Finding the share of P replaced by Si at which Al4SbAsP2 (Pm) reaches a target lattice parameter a

The question: at which share of P replaced by Si does the lattice parameter a of Al4SbAsP2 (Pm) reach 7.051 Å, within 0.005 Å? We answer it with PBE calculations in the unnamed plane-wave code. The setting is limited to a fixed set. It can take 0, 8.33, 12.5 and 25 %, and nothing in between.

Starting at 0 % gives 7.026 Å.

As the first run was made at an end of the range and fell short, there is just one direction left to explore. Trying 12.5 % gives 7.069 Å.

The linear estimate from the last two runs is about 7.3 %. We take 8.33 %, the closest available setting. The result is 7.054 Å.

This meets the target of 7.051 Å. The search took three runs.